**Finding the biaxial strain in the (001) plane at which PdPtSi2 (Pmc2_1) reaches a wanted density**

This search targets a density of 9.910 g/cm³ (within 0.010 g/cm³) for PdPtSi2 (Pmc2_1), varying the biaxial strain in the (001) plane. All runs use PBE in CP2K 2026.2. Runs can be performed at -3, -2, -1 and 0 %, but not at any intermediate setting.

Our first run is at 0 % and gives 9.724 g/cm³. Because stretching a crystal usually lowers its density, a value that is too low points toward -2 %. That run gives 9.910 g/cm³. The result falls within the tolerance, and no further runs are needed.